Which of 9 crystals that contain cobalt has a density of 8.3 g/cm³, within 0.2 g/cm³? We calculate the density with r2SCAN in VASP, one candidate at a time.

The mean atomic mass of the candidates is already available and is listed here.

<table>
<tr><th>candidate</th><th>structure</th><th>mean atomic mass (u)</th></tr>
<tr><td>Al6CoAg</td><td>P-6m2</td><td>41.1</td></tr>
<tr><td>CoNiSiGe</td><td>Pmn2_1</td><td>54.6</td></tr>
<tr><td>CoNiSi2</td><td>Pmc2_1</td><td>43.4</td></tr>
<tr><td>Fe3Co4Ni2Sn3</td><td>P-3m1</td><td>73.1</td></tr>
<tr><td>AlCo2</td><td>P-3m1</td><td>48.3</td></tr>
<tr><td>MnFe3Co2</td><td>P-3m1</td><td>56.7</td></tr>
<tr><td>CoSi</td><td>NiAs type</td><td>43.5</td></tr>
<tr><td>CoPt3Si4</td><td>Pm</td><td>94.6</td></tr>
<tr><td>CoNi4Si10</td><td>Immm</td><td>38.3</td></tr>
</table>

For crystals that contain cobalt, earlier results point to a simple trend: the mean atomic mass and the density tend to rise together, so a higher mean atomic mass mostly means a higher density. That trend guides our choice.

Our first calculation is for AlCo2, with a result of 7.0 g/cm³. Too low. The next candidate should have a higher mean atomic mass, so we pick CoNiSiGe, with 54.6 u, and get 7.3 g/cm³. A linear estimate from the last two results suggests a mean atomic mass of roughly 75.6 u. Fe3Co4Ni2Sn3, with 73.1 u, is the nearest candidate left, and its result is 9.1 g/cm³. That is too high, so next we take a crystal with a lower mean atomic mass: MnFe3Co2, whose mean atomic mass is 56.7 u. It gives 8.0 g/cm³. So the search ends without a match. Going by the results so far and the rule that guided the search, the crystal we want should have a mean atomic mass between 56.7 u and 73.1 u, but none of the untried candidates falls in that range. The closest result was that of MnFe3Co2, at 8.0 g/cm³.